# Finding the strain along [001] under uniaxial stress that gives Si3SnO8 (Cmmm) a chosen band gap

The band gap of Si3SnO8 (Cmmm) is to reach 3.74 eV within 0.02 eV. The strain along [001] under uniaxial stress needed is found by calculations with LDA in GPAW. Only the settings -2.4, -1.6, -0.8 and 0 % are available for runs.

The first run, at -1.6 %, gives 3.85 eV.

Too high. One run does not show which way to go, so a second run at -0.8 %: 3.77 eV.

Right direction, not far enough. Next 0 %: 3.69 eV.

Between -0.8 % and 0 % the result passes 3.74 eV, but neither setting is close enough. Best available: -0.8 %, 3.77 eV. Estimated crossing by linear interpolation: about -0.50 %.